Which of 9 crystals with the rock-salt structure has a maximum zone-centre phonon frequency without LO shift of 186.3 cm⁻¹, within 20.0 cm⁻¹? To answer this, optB88-vdW calculations are run in VASP on one candidate after another. The following table collects the volume per atom of every candidate, taken from earlier calculations.

| candidate | volume per atom (Å³) |
|---|---|
| HfN | 11.6 |
| PbSe | 29.8 |
| NaCl | 21.8 |
| NbC | 11.5 |
| InC | 14.1 |
| TiC | 10.2 |
| LaSb | 35.0 |
| ZrN | 12.1 |
| LaBi | 36.6 |

The choice was guided by a trend seen in earlier results for crystals with the rock-salt structure, namely that a larger volume per atom mostly comes with a lower maximum zone-centre phonon frequency without LO shift.

For ZrN, the first candidate, the maximum zone-centre phonon frequency without LO shift is 482.7 cm⁻¹. With the result too high, PbSe is chosen next for its larger volume per atom of 29.8 Å³. It gives 44.4 cm⁻¹. The last two results define a straight line that reaches the target at a volume per atom of about 24.1 Å³. Of the candidates not yet calculated, NaCl (21.8 Å³) is closest, and its result is 176.5 cm⁻¹. This crystal is therefore the one that was sought, found after three runs.